Going through crystals that contain germanium to match a minimum direct gap

Let's search 11 crystals that contain germanium for one whose minimum direct gap comes to 6.8 eV, within 0.1 eV, calculating one candidate at a time with GLLB-SC in GPAW. For the structures, we used ones already relaxed with rev-vdW-DF2, a separate method from the one used here. Already known for each candidate is its mean atomic mass, shown below.

| candidate | structure | mean atomic mass (u) |
|---|---|---|
| GeSnS2 | Pmn2_1 | 64 |
| Sc2Ge2Se5 | P-3m1 | 70 |
| Ge3SnS4 | Pm | 58 |
| GeBiSb3Te7 | P3m1 | 128 |
| Ge2Sb2Se5 | P-3m1 | 87 |
| GeF2 | Pnma | 37 |
| Ge2SbAsTe5 | P3m1 | 109 |
| GeSnBi4Se8 | C2/m | 119 |
| CdGe2I6 | P-3m1 | 113 |
| GeSnSeS | P2_1/m | 76 |
| Ge2Sb4Te7Se | Cm | 115 |

Going by earlier results for crystals that contain germanium, those whose mean atomic mass is higher mostly have a minimum direct gap that is smaller. That steers the next pick.

1. Starting with GeSnS2, we get a minimum direct gap of 1.8 eV.
2. The result lies below the target. The next candidate therefore has a lower mean atomic mass, namely GeF2 at 37 u, and gives 6.8 eV.

So this is the crystal we were looking for.